Strain along [1-100] under uniaxial stress needed for a target transverse strain in Cs4MnAs2Cl12 (R-3m)

The question is which strain along [1-100] under uniaxial stress brings the transverse strain of Cs4MnAs2Cl12 (R-3m) to 0.177 %, within 0.040 %. It is answered with PET-OMat-S+D3(BJ) in UPET. The data set covers -1.5, -0.75, +0.75 and +1.5 % and no other settings.

At +0.75 %, the first run gives -0.178 %. The value so far is too low. Since a crystal that is stretched in one direction usually shrinks across it, the next run uses -0.75 %. It gives 0.168 %. That is within the tolerance. In total the search took two runs.